Crystals that contain strontium screened by maximum instantaneous d-shell moment

Our candidates are 15 crystals that contain strontium. The goal is a maximum instantaneous d-shell moment of 2.060 μB, within 0.100 μB. Each calculation uses PBEsol+DMFT in w2dynamics and covers one crystal. The geometry of each crystal was relaxed earlier, using r2SCAN. DMFT describes the paramagnet at 600 K. We already know the maximum lasting d-shell moment of each candidate from earlier calculations:

\begin{tabular}{lrr}
\hline
candidate & structure & max. lasting moment of a d shell (μB) \\
\hline
Sr2CuO3 & Immm & 0.140 \\
SrRuO3 & I4/mcm & 1.199 \\
SrNi3O4 & P4/mmm & 1.835 \\
Sr2CuS3 & Immm & 0.014 \\
SrRuO3 & cubic perovskite & 1.067 \\
SrNiCl6 & R-3m & 0.011 \\
SrCaNi8Sn4 & I422 & 0.074 \\
Sr3V2O7 & I4/mmm & 0.446 \\
SrCo3O4 & P4/mmm & 2.867 \\
Sr2NiCuP2 & P-6m2 & 0.142 \\
SrMn3O4 & P4/mmm & 4.749 \\
SrYFe2O5 & P4/mmm & 4.113 \\
SrNiGe3 & I4mm & 0.033 \\
Sr4TiRuO8 & Cmmm & 1.653 \\
SrPd2Ge2 & I4/mmm & 0.000 \\
\hline
\end{tabular}

We can lean on earlier results for crystals that contain strontium. In those, crystals with a larger maximum lasting d-shell moment mostly had a larger maximum instantaneous d-shell moment. The choice follows this trend.

First candidate: Sr2CuO3. Its maximum instantaneous d-shell moment is 0.759 μB.

The result is too low. We move to a larger maximum lasting d-shell moment and take Sr4TiRuO8 (1.653 μB). It gives 2.023 μB.

This is the crystal we were looking for.